## Search over pressure for a prescribed volume per atom of AlGa2AsN4 (P-4m2)

At which pressure does the volume per atom of AlGa2AsN4 (P-4m2) come to 11.88 Å³ within 0.04 Å³? This was determined from a series of PBEsol calculations performed with Quantum ESPRESSO. Runs are available at 0, 3, 6, 9 and 12 GPa and at no other settings.

The first run, at 0 GPa, gives 12.11 Å³.

The current value is too high. As pressure lowers the volume per atom, the appropriate next setting is 3 GPa, and this yields 11.89 Å³.

With the target of 11.88 Å³ now matched within the tolerance, the search ends after two runs.